A crystal with a change in volume per atom of 0.82 %, to within 0.10 %, is to be found among 13 bismuth-doped crystals. Each candidate is calculated in turn with SevenNet-0+D3(BJ) in SevenNet.

The distance to the site's neighbours of each candidate, known from earlier calculations, is listed in the following table.

| candidate | crystal structure | defect | mean distance to neighbours (Å) |
|---|---|---|---|
| As2Te3 | R-3m | Bi-doped, cell of 35 atoms | 3.02 |
| ZnCd5Se6 | R3 | Bi-doped, cell of 24 atoms | 2.83 |
| TiSn2Se6 | P-3m1 | Bi-doped, cell of 36 atoms | 2.84 |
| Ga3InTe4 | P3m1 | Bi-doped, cell of 32 atoms | 2.87 |
| Cd2SeS | Pm | Bi-doped, cell of 32 atoms | 2.78 |
| InCuTe2 | I-42d | Bi-doped, cell of 32 atoms | 2.75 |
| In2CuAgTe2Se2 | C2 | Bi-doped, cell of 32 atoms | 2.77 |
| SiS2 | P2_1/c | Bi-doped, cell of 36 atoms | 2.66 |
| ZrSnSe4 | P-3m1 | Bi-doped, cell of 24 atoms | 2.86 |
| Si2Ge2SnC | P3m1 | Bi-doped, cell of 24 atoms | 2.71 |
| TiSnSe4 | P3m1 | Bi-doped, cell of 24 atoms | 2.82 |
| Ga4TeSeS2 | P3m1 | Bi-doped, cell of 32 atoms | 2.78 |
| GaSe | P6_3/mmc | Bi-doped, cell of 32 atoms | 2.70 |

In the earlier results for bismuth-doped crystals, the change in volume per atom was mostly smaller for crystals whose distance to the site's neighbours is larger. This trend guided the order in which candidates were examined.

First, Bi-doped As2Te3 is calculated, giving a change in volume per atom of 0.17 %. With the result too low, Bi-doped Ga3InTe4 is taken next, as its distance to the site's neighbours of 2.87 Å is smaller. It gives 0.88 %. The target of 0.82 % is matched within the tolerance by this crystal, and the search was closed after two runs.